PBEsol0 calculations in VASP are run on 8 crystals that contain germanium, one at a time, until one shows a minimum direct gap of 1.272 eV within 0.040 eV. Before these calculations, the structures were relaxed with rev-vdW-DF2. The candidates and their known mean atomic masses:

| candidate | structure | mean atomic mass (u) |
|---|---|---|
| Ge2Sn2Se3S | Pm | 81.5 |
| Sc2Ge2S5 | P-3m1 | 43.9 |
| Sc2Ge2Se5 | P-3m1 | 70.0 |
| Sc2Ge2Te5 | P-3m1 | 97.0 |
| GeSnO2 | Cmc2_1 | 55.8 |
| ScGe2SbTe5 | P3m1 | 105.6 |
| GeSnS2 | Pmn2_1 | 63.9 |
| Ge2Sb2Te5 | P-3m1 | 114.1 |

Earlier calculations on crystals that contain germanium show mean atomic masses and minimum direct gaps mostly moving in opposite directions: a higher mean atomic mass tends to come with a smaller minimum direct gap. The search relies on this.

The first calculation, for GeSnO2, gives a minimum direct gap of 3.639 eV. This is too high, so the next candidate has a higher mean atomic mass: Ge2Sb2Te5, at 114.1 u. It gives 1.149 eV. By a linear estimate, the target corresponds to a mean atomic mass of about 111.2 u. The next candidate is ScGe2SbTe5, nearest at 105.6 u, which gives 1.274 eV. This crystal is the one that was looked for, so the search ends after three runs.